Finding the share of In replaced by Al that gives ScIn2N3 (Cc) a chosen mean nearest-neighbour distance

For ScIn2N3 (Cc), the task is to find the share of In replaced by Al at which the mean nearest-neighbour distance equals 2.139 Å to within 0.010 Å. The runs below are PBE calculations done in VASP. The runs can only be made at the following settings: 0, 25, 50, 75 and 100 %.

The search begins with a run at 100 %, which gives 1.929 Å.

The first run was made at an extreme setting, and the result was below the target. This leaves settings on one side only. We therefore try 75 % next and obtain 1.954 Å.

We are closer now, but not yet there. Going further in the same direction, to 50 %, yields 1.981 Å.

That step was in the right direction, but short of the target. A run further on, at 25 %, gives 2.037 Å.

Since the last step fell short of the target, we go on to 0 %. The result is 2.135 Å.

Since this is close enough to 2.139 Å, the search is complete.